**Finding the biaxial strain in the (001) plane that gives MgSiO3 (C2/c) the wanted band gap**

The question is at which biaxial strain in the (001) plane the band gap of MgSiO3 (C2/c) reaches 4.544 eV, within 0.010 eV. I answered it with PBE calculations in Quantum ESPRESSO. The runs are limited to -3, -1.5, 0, +1.5 and +3 %.

The first run, at 0 %, gives 4.617 eV. The value is above the target. With a single run the direction is unclear, so I tried +3 %. That gives 4.487 eV. From the last two runs, a linear estimate gives about +1.7 %. The closest available choice is +1.5 %. The result there is 4.548 eV. That result meets the target within the tolerance. No further runs are needed.

For reference, this is the full list of runs in order.

\begin{tabular}{lr}
\hline
strain (\%) & band gap (eV) \\
\hline
0 & 4.617 \\
3 & 4.487 \\
1.5 & 4.548 \\
\hline
\end{tabular}